## Finding the right pressure for the mean nearest-neighbour distance of TiTa2NbN4 (P2/m)

We looked for the pressure that brings the mean nearest-neighbour distance of TiTa2NbN4 (P2/m) to 2.1611 Å, with a tolerance of 0.0006 Å, using PBE in CP2K. Only the settings 0, 1.5, 3 and 6 GPa were possible for the runs.

The run at 6 GPa comes out at 2.1551 Å. Our current value is too low. From physics we expect that pressure usually brings the atoms closer together. Following that, we chose 1.5 GPa, and it gave 2.1645 Å. From a straight line through the last two runs we expect the target at about 3.1 GPa. The nearest setting is 3 GPa, giving 2.1613 Å. That is within the tolerance, so the search stops here.

The table that follows gives each of these runs in the order they were performed.

```
pressure (GPa)  mean nearest-neighbour distance (Å)
6                                            2.1551
1.5                                          2.1645
3                                            2.1613
```